# Crystals of space group P3m1: locating a target effective electron mass

This entry seeks, among 11 crystals of space group P3m1, one with an effective electron mass of 0.163 mₑ, within 0.010 mₑ. The effective electron mass is calculated for one candidate at a time with PBE in CP2K. Relaxed structures served as input, obtained beforehand with PBEsol.

From earlier calculations, the minimum direct gap of every candidate is already known:

\begin{tabular}{lr}
\hline
candidate & minimum direct gap (eV) \\
\hline
Hf3SnO8 & 4.03 \\
SiSnC2 & 2.42 \\
AlGaInP3 & 1.13 \\
Pb3TeSeS & 0.45 \\
GeSiC2 & 3.56 \\
Zn3CdS4 & 1.63 \\
Zn2CdS3 & 1.48 \\
GaBPN & 0.53 \\
Mg8SeS7 & 2.62 \\
MgZn4O5 & 0.97 \\
ScGaInN3 & 1.80 \\
\hline
\end{tabular}

The choice is guided by earlier results for crystals of space group P3m1: those with a larger minimum direct gap mostly have a larger effective electron mass.

The first candidate is SiSnC2, with an effective electron mass of 0.356 mₑ. Too high a value calls for a smaller minimum direct gap. The candidate Zn3CdS4, with 1.63 eV, is calculated next and gives 0.165 mₑ. The search ends here, since this crystal meets the target of 0.163 mₑ.